Problem: which of 8 indium vacancies in crystals that contain phosphorus has a defect formation energy of 2.639 eV within 0.030 eV? The defect formation energy is calculated one candidate at a time with MACE-MPA-0 in MACE. For each candidate, the outward shift of the neighbours is available from earlier calculations. The values are these:

```
candidate   crystal structure                                               defect  mean outward shift of neighbours (Å)
In4As2PN                  R3m           In vacancy (next to 1 N), cell of 31 atoms                                  0.21
Al2GaIn2P5                 Cm           In vacancy (site 2 of 2), cell of 29 atoms                                 -0.21
In5As3P2                 Imm2          In vacancy (next to 4 As), cell of 29 atoms                                 -0.31
Al2InAsP2                Imm2                         In vacancy, cell of 29 atoms                                 -0.30
GaInP2                  P-4m2                         In vacancy, cell of 31 atoms                                 -0.20
In4Sb3P                 P-43m                         In vacancy, cell of 31 atoms                                 -0.31
In3AsPN                  P3m1  In vacancy (next to 1 As and 3 P), cell of 35 atoms                                 -0.44
In6P5N                   C222           In vacancy (next to 1 N), cell of 23 atoms                                  0.43
```

Earlier results for indium vacancies in crystals that contain phosphorus show that those with a larger outward shift of the neighbours mostly have a higher defect formation energy. This guides the choice of the next candidate.

1. The first run, on the In vacancy in Al2InAsP2, yields 2.358 eV.
2. The value is below the target, which calls for a larger outward shift of the neighbours. The In vacancy in GaInP2, at -0.20 Å, gives 2.377 eV.
3. Since the value lies below the target, the In vacancy in In4As2PN is chosen for its larger outward shift of the neighbours of 0.21 Å. It yields 3.629 eV.

For the target of 2.639 eV, the results so far and the search rule place the outward shift of the neighbours of the wanted crystal between -0.20 Å and 0.21 Å. None of the untried candidates falls within these bounds. The nearest value found was 2.377 eV, for the In vacancy in GaInP2.